## Among single layers, a crystal with the wanted in-plane Young's modulus

Among 12 single layers, the aim is to find a crystal with an in-plane Young's modulus of 69.37 N/m, within 2.00 N/m. The calculations use PET-OMat-S in UPET and treat one candidate at a time.

Values of the mean nearest-neighbour distance for all candidates come from earlier calculations and are shown here.

```
candidate     mean nearest-neighbour distance (Å)
HfSe2                                       2.686
YBrO                                        2.557
GaIn5Te2Se3S                                2.614
BiSbTe3                                     3.077
YTeI                                        3.063
Al4Ga2Se3S3                                 2.392
TiSe2                                       2.565
PbI2                                        3.276
YTeCl                                       2.904
In6Te2Se3S                                  2.680
Hf3SnSe2S6                                  2.582
ZrSe2                                       2.706
```

Since earlier results for single layers show that those with a larger mean nearest-neighbour distance mostly have a lower in-plane Young's modulus, the mean nearest-neighbour distance of each candidate offered a guide to where its in-plane Young's modulus would lie.

1. BiSbTe3 is calculated first. Its in-plane Young's modulus is 45.22 N/m.
2. This is below the target, and YTeCl is chosen next for its smaller mean nearest-neighbour distance of 2.904 Å. It yields 31.89 N/m.
3. For YTeCl, the value moved away from the target. The mean nearest-neighbour distance is evidently not the only factor, and the search continues. With the value too low, a candidate with a smaller mean nearest-neighbour distance follows. TiSe2, whose mean nearest-neighbour distance is 2.565 Å, gives 55.78 N/m.
4. This is too low, so a crystal with a smaller mean nearest-neighbour distance is next: Al4Ga2Se3S3, whose mean nearest-neighbour distance is 2.392 Å. It gives 68.79 N/m.

This crystal is the one that was looked for, and the search ends after four runs.